Finding the biaxial strain in the (001) plane at which KInSe2 (I-42d) reaches a given strain normal to the plane

The target is a strain normal to the plane of 4.6 % for KInSe2 (I-42d), within 0.4 %, and the setting to find is the biaxial strain in the (001) plane. The runs used PET-OMat-S in UPET. The available settings for runs are -2, -1, +1 and +2 %, and no others.

I started at +1 %, which gives −2.2 %. The value so far is too low. Since a crystal that is stretched in a plane usually gets thinner across it, the next run was −2 %, which gave 4.5 %. The result is within the tolerance. The search is finished after two runs.